We want to find, among 14 crystals that contain yttrium, a crystal with a volume per atom of 22.332 Å³, allowing 0.700 Å³ either way. The volume per atom is calculated one candidate after another with PET-OMat-S in UPET.

Before any calculation, the mean atomic mass of all candidates is known. It is listed below.

```
candidate   structure  mean atomic mass (u)
Y2TiGe2        P4/mbm                  74.2
BaY2PdO5         Immm                  55.7
Y3Ti3Al2C2       P4mm                  48.8
Y5InN6           C2/m                  53.6
YCoO3            R-3c                  39.2
YRh3B           Pm-3m                  81.7
YSb         NiAs type                 105.3
LiYTa        P6_3/mmc                  92.3
YGa2N3           C2/c                  45.1
Y2PN           P4/mmm                  55.7
LaYRu6Si4        Pmmm                  78.9
YAl4N5         I4/mmm                  26.7
LaY3Al8          C2/m                  51.8
Y8BiSb3S6       P-6m2                  82.1
```

To guide the choice, we use what earlier results for crystals that contain yttrium show, namely that a higher mean atomic mass usually comes with a larger volume per atom.

1. We start with Y5InN6, for which the calculation gives 14.478 Å³.
2. We are below the target and therefore move to a higher mean atomic mass. For Y8BiSb3S6, at 82.1 u, we find 28.010 Å³.
3. A linear estimate from the last two points places the target at a mean atomic mass of roughly 70.1 u. We therefore take Y2TiGe2 (74.2 u), the nearest of those left, and obtain 21.862 Å³.

This crystal is therefore the one we were looking for.